For Ga3Sb2As (P3m1), we seek the biaxial strain in the (0001) plane at which the mean nearest-neighbour distance comes to 2.569 Å within 0.002 Å, using MACE-MPA-0 calculations in MACE. Calculations are available only at -1.5, -0.75, 0, +0.75 and +1.5 %, so the answer must be chosen from these settings.

At 0 %, the starting point, the result is 2.585 Å.

The value so far is too high. Since stretching a crystal usually moves its atoms apart, the next run uses -1.5 %, which gives 2.568 Å. With this result inside the tolerance, the search stops.